Which of 8 crystals that contain indium has a band gap of 1.10 eV, within 0.05 eV? The band gap is calculated with PBE+rVV10L in VASP 6.6.1 for one candidate at a time. All structures had first been relaxed with PBE.

Each candidate's mean atomic mass is known beforehand and appears in the table below.

| candidate | structure | mean atomic mass (u) |
|---|---|---|
| In2BiSb | R3m | 140 |
| Ba2NbInO6 | P4/mmm | 58 |
| AlGa3In3BN8 | Cm | 44 |
| Sc3In2N5 | R-3m | 43 |
| AlGaIn2As4 | Pm | 78 |
| YScInN3 | Imm2 | 48 |
| GaInAs2 | Amm2 | 84 |
| Ga5InP6 | Cm | 54 |

For crystals that contain indium, earlier results indicate that the band gap is mostly smaller where the mean atomic mass is higher. The search uses this as a guide.

First comes Sc3In2N5, with a band gap of 1.18 eV. With the result above the target, YScInN3 is chosen for its higher mean atomic mass of 48 u. It gives 1.16 eV. That is too high, so a crystal with a higher mean atomic mass comes next: Ga5InP6, whose mean atomic mass is 54 u. It gives 1.08 eV. The crystal thus meets the target within the tolerance, and the search ended.